To find the strain along [0001] under uniaxial stress at which B2SbP (R3m) had a volume per atom of 14.61 Å³, within 0.03 Å³, a series of PBE+D3 calculations was run in VASP. Runs could be performed only at -3, -1.5, 0, +1.5 and +3 %.

Starting at +3 %, the first result was 15.11 Å³.
Because stretching a crystal usually gives it more volume, and the value obtained so far was too high, the appropriate next setting was 0 %. It gave 14.76 Å³.
A linear estimate from the last two runs put the target at about −1.3 %, so the next run was made at the nearest available setting, −1.5 %. It gave 14.60 Å³.
The result lay within the tolerance of the target, so the search for 14.61 Å³ was complete after three runs.